The density of Ti3NbO8 (C2/m) depends on the share of Ti replaced by Hf. The aim is a value of 7.13 g/cm³, within 0.20 g/cm³. The runs use PBE in VASP. Calculations are available only at 0, 33.3, 66.7 and 100 %.

The starting point is 33.3 %. There the value is 5.93 g/cm³.

This value is too low. One run does not show which way to go. A second run is therefore made at 0 %. It gives 4.57 g/cm³.

The last two runs define a straight line. It meets the target at about 63 %. The next run is at 66.7 %, the nearest available setting, and gives 7.18 g/cm³.

The result matches the target of 7.13 g/cm³ within the tolerance. No further run is needed.

For reference, the following table gives every run in the order in which it was made.

```
share replaced (%),density (g/cm³)
33.3,5.93
0,4.57
66.7,7.18
```